The aim is a crystal among 11 crystals that contain phosphorus whose minimum direct gap is 0.815 eV, within 0.050 eV. The minimum direct gap is obtained with PBE in Quantum ESPRESSO for one candidate after another. Structures used here come from an earlier relaxation with PBEsol. Known values of the mean atomic mass for all candidates are given below.

```
candidate    structure  mean atomic mass (u)
Al2Ga5As6P         R3m                  63.1
NaCdP           P6_3mc                  55.5
K4BeP2            R-3m                  32.5
Al3AsP2             Cc                  36.3
CsTlP2S6          Imm2                  59.2
AlGa2P3           P3m1                  43.2
AlInP2             R3m                  50.9
K4ZnP2            R-3m                  40.5
Ca3PCl3          Pm-3m                  36.8
Al4SbAs2P          R3m                  51.3
Sc2AlGa3PN5         P3                  35.6
```

Earlier data on crystals that contain phosphorus show that the minimum direct gap is mostly smaller where the mean atomic mass is higher. This holds for crystals that contain phosphorus and directs the search.

K4BeP2 comes first and gives a minimum direct gap of 1.304 eV. With the value too high, the next candidate is K4ZnP2, with a higher mean atomic mass (40.5 u). It yields 1.141 eV. A straight line through the last two points suggests a mean atomic mass of about 56.5 u, so NaCdP, with 55.5 u, is next. It gives 0.181 eV. A straight line through the last two results puts the target at a mean atomic mass of about 45.6 u. AlGa2P3 comes nearest among those left, at 43.2 u, and gives 1.958 eV. A linear estimate from the last two results gives a mean atomic mass of about 51.1 u. Of the remaining candidates, Al4SbAs2P (51.3 u) is closest. It yields 0.792 eV. This is the crystal sought. The search took five runs.